Among 13 crystals that contain cadmium, we look for one with a minimum direct gap of 3.0 eV, within 0.1 eV. Each candidate is calculated in turn, using PBE0@PBE in GPAW 26.7.0. The crystal structures had been relaxed beforehand with a different method, PBEsol.

For each candidate the mean atomic mass is known in advance, as shown in the following table.

```
candidate         structure  mean atomic mass (u)
CdCO3                  R-3c                  34.5
Cd2SeS                   Cm                  84.0
MgCdHgS3               P3m1                  72.2
Cd3Se2S               I-4m2                  87.9
Ga2CdO4              spinel                  45.1
MgCd2SeS2             I-4m2                  65.4
MgCd2S3                Imm2                  57.6
CsCdCl3    cubic perovskite                  70.3
MgCdTe2               P-4m2                  98.0
ZnCdHgS3               P3m1                  79.1
Cd2PI                   R3m                  95.7
Cd5SeS4                Imm2                  76.9
MgZnCd2O4              P3m1                  47.3
```

Earlier results for crystals that contain cadmium show that those with a higher mean atomic mass mostly have a smaller minimum direct gap. This guides the choice of the next candidate.

For the first candidate, CdCO3, the calculation gives 6.3 eV.

That is too high, so next we take a crystal with a higher mean atomic mass: Cd3Se2S, whose mean atomic mass is 87.9 u. It gives 2.2 eV.

Fitting a straight line to the last two results gives a mean atomic mass of about 77.5 u for the target. The best match left is Cd5SeS4, with 76.9 u, and it gives 2.5 eV.

The linear estimate from the last two results places the target near a mean atomic mass of 58.6 u. The closest remaining candidate is MgCd2S3, at 57.6 u, which yields 3.4 eV.

A linear estimate based on the last two results suggests a mean atomic mass of about 66.2 u. We therefore calculate MgCd2SeS2, whose mean atomic mass of 65.4 u is the nearest remaining, and find 3.0 eV.

That matches 3.0 eV within the tolerance, so this crystal is the one sought, found after five runs.